**Reaching a chosen volume per atom in LiRh2As (Heusler) by adjusting pressure**

Our aim is to tune the pressure until the volume per atom of LiRh2As (Heusler) equals 12.77 Å³ within 0.04 Å³, with every step computed using PET-OMat-S in UPET. The settings available for the runs are limited to 0, 3, 6 and 12 GPa.

Starting at 0 GPa, we obtain 13.03 Å³. The result up to this point is too high. It is known that pressure lowers the volume per atom, so the setting has to be shifted accordingly, and with 3 GPa the calculation gives 12.79 Å³. At 3 GPa we obtain 12.79 Å³, close enough to 12.77 Å³, so the search is complete after two runs.